SrTe (rock salt): setting the band gap by biaxial strain in the (111) plane

The goal is the biaxial strain in the (111) plane at which SrTe (rock salt) has a band gap of 1.364 eV, to within 0.010 eV. Runs use PBE+D3 in VASP 6.6.1. The geometries used here were relaxed with PBEsol in a separate step. Only the settings -3.6, -2.4, -1.2 and 0 % are available for runs.

We start at 0 % and obtain 1.629 eV.

−2.4 % is tried next and gives 1.464 eV. It was the only direction left, because the first run used an extreme setting and its value was too high.

From a linear estimate the target lies at about −3.9 %. Running at the nearest setting, −3.6 %, yields 1.366 eV.

The result lies within the tolerance, and the search ends after three runs.